The task is to find which of 14 crystals that contain mercury has a band gap of 0.50 eV, within 0.08 eV. For this, the band gap of one candidate after another is calculated with LAK, using VASP. The structures were not relaxed in these calculations. They had already been relaxed with PBEsol.

Before the search is started, the mean atomic mass is known for every candidate, as shown below.

```
candidate    structure  mean atomic mass (u)
LiHgTe            Pnma                 111.7
Zn2HgSe2S        I-4m2                  86.9
Mg2Cd2HgS5         R3m                  63.4
Zn3CdHg2Se6         Cm                  98.6
Hg3As2           Pn-3m                 150.3
Zn3Hg3SeS5        P3m1                  86.4
K2HgAs        P6_3/mmc                  88.4
Ga2HgS4            I-4                  66.9
CdHg3S4           P3m1                 105.3
GaInHgS4            P2                  73.3
Cd5HgSeS5         P3m1                  83.5
La2Hg           I4/mmm                 159.5
Zn4HgSe2S3         R3m                  71.6
In2HgS4            I-4                  79.8
```

In earlier results for crystals that contain mercury, crystals with a higher mean atomic mass mostly showed a smaller band gap. Candidates are therefore picked with this trend in mind.

1. The search is started with LiHgTe. Its band gap comes out as 0.00 eV.
2. The result lies below the target. For this reason Zn3CdHg2Se6 is taken next, as its mean atomic mass is lower (98.6 u). A value of 0.97 eV is obtained.
3. A linear estimate from the last two results gives a mean atomic mass of about 104.9 u for the target. Among those left, CdHg3S4 is nearest with 105.3 u. It gives 0.44 eV.

Since the result is close enough to the target, 0.50 eV, this crystal is taken as the answer.